Aim: find the share of P replaced by As at which AlIn4SbP4 (I-4) has a lattice parameter a of 9.334 Å (tolerance 0.010 Å). Method: PBEsol, run in VASP. We are restricted to 0, 25, 50, 75 and 100 %. Any other setting cannot be run.

At 75 % the result is 9.544 Å. Since the value is too high and one run cannot show the trend, a run at 100 % follows. It gives 9.616 Å. Drawing a straight line through the last two points puts the target near 2 %. The closest setting on offer is 0 %. Result: 9.336 Å. Inside the tolerance, so search finished. Total: three runs.

For reference, the full list of runs, in the sequence they were done:

| share replaced (%) | a (Å) |
|---|---|
| 75 | 9.544 |
| 100 | 9.616 |
| 0 | 9.336 |